# Locating the share of Hf replaced by Nb at which Zr2Hf3N5 (C2/m) reaches a target lattice parameter b

Search over share of Hf replaced by Nb for Zr2Hf3N5 (C2/m). Goal: lattice parameter b 3.2090 Å ± 0.0030 Å. Each run uses PBE in VASP. The available settings are limited to 0, 33.3, 66.7 and 100 %.

Starting at 66.7 %, the calculation gives 3.1861 Å. Below target, direction not yet known. A second run at 33.3 % yields 3.2090 Å. The result lies within tolerance. Total: two runs.